### Finding the biaxial strain in the (001) plane that gives MgZn2 (C2/c) a chosen mean nearest-neighbour distance

Using WC in SIESTA 5.4.2, we look for the biaxial strain in the (001) plane at which MgZn2 (C2/c) has a mean nearest-neighbour distance of 2.760 Å, give or take 0.002 Å. The workflow can run calculations only at 0, +0.5, +1 and +1.5 %.

At 0 %, the first calculation gives 2.735 Å. So far the result is too low, and stretching a crystal usually moves its atoms apart. The search therefore moves to +1 %, on the side that corrects this, and obtains 2.757 Å. Still short of the target after a step in the right direction, we go on to +1.5 %. The result is 2.766 Å. The workflow stops here and reports that no setting reaches the target. The target of 2.760 Å lies between the results of the adjacent settings +1 % and +1.5 %, and neither is within the tolerance. Of the two, +1 % is closer, giving 2.757 Å. A linear estimate between them suggests about +1.17 %.